## Minimum direct gap of SnO (Cmce) as a function of pressure

Target: a minimum direct gap of 1.879 eV (tolerance 0.020 eV) for SnO (Cmce), adjusted through the pressure. Method: mBEEF, VASP 6.6.1. The structures used in these calculations had previously been relaxed with HSE06+D3. The computed settings are restricted to 0, 2, 4 and 6 GPa.

The first run, at 4 GPa, gives 1.742 eV. The result lies below the target. A second run at 6 GPa, needed to establish the direction, gives 1.631 eV. A linear estimate based on the last two runs gives about 1.5 GPa. Of the available settings, 2 GPa is closest. It yields 1.877 eV. This is within the tolerance, and the search ends after three runs.